The question is at which strain along [0001] under uniaxial stress the density of SiC (P6_3mc) reaches 3.268 g/cm³, within 0.006 g/cm³. Calculations with PBEsol+D3(BJ) in SIESTA 5.4.2 answer it. Calculations are available only at -1.5, 0, +1.5 and +3 %, so the answer must be chosen from these settings.

Starting at +1.5 % gives 3.187 g/cm³. The value so far is too low. Since stretching a crystal usually lowers its density, the next run uses -1.5 %, which gives 3.266 g/cm³. The target of 3.268 g/cm³ is thereby reached within the tolerance, after two runs in total.